The question is at which biaxial strain in the (100) plane the minimum direct gap of Mg3ZnO4 (Pmmm) comes to 3.715 eV, within 0.020 eV. It was answered by calculations with LDA using SIESTA. Calculations can be performed only at the following settings: -1, 0, +1 and +2 %.

A first run was made at +2 % and gave 3.392 eV. Since the first run, at the outermost setting, gave too low a value, only one direction was left open. Accordingly, +1 % was examined next, and 3.561 eV was obtained. A linear estimate from the last two runs places the target near +0.1 %. The run was made at 0 %, the closest setting available, and gave 3.727 eV. With this, the target was reached to within the tolerance after three runs in total.

A complete list of the runs, arranged in order of execution, is given in the following table.

| strain (%) | minimum direct gap (eV) |
|---|---|
| 2 | 3.392 |
| 1 | 3.561 |
| 0 | 3.727 |